**A step-by-step search among crystals of space group R-3m that contain iodine for a target elastic constant C33**

We have 10 crystals of space group R-3m that contain iodine. We want one with an elastic constant C33 of 46.37 GPa, give or take 3.00 GPa. Each candidate is calculated separately with PET-MAD-S 1.6 in UPET 0.3.1. Before we start, let us look at what is known. Earlier calculations provide the formation energy of each candidate. The table lists them.

| candidate | formation energy (eV/atom) |
|---|---|
| Cd2AsI | −0.3607 |
| Na3LiI4 | −1.5768 |
| Pb2IN | 0.0305 |
| Hg2AsI | −0.0177 |
| Cs2Rb2PI | −0.8183 |
| Zn2AsI | −0.2232 |
| BaSrI2F2 | −2.9417 |
| KNaI2 | −1.7180 |
| Li4IN | −0.7832 |
| Li4AgI5 | −1.2801 |

Earlier work on crystals of space group R-3m that contain iodine gives us a hint. If the formation energy is higher, the elastic constant C33 is mostly higher as well. We follow this hint when choosing.

Let us begin with Cd2AsI. Its elastic constant C33 is 75.78 GPa.

The result is above what we want. We turn to Li4AgI5, which has a lower formation energy of −1.2801 eV/atom. Its calculation gives 45.11 GPa.

This is the crystal we were looking for. The search stops here.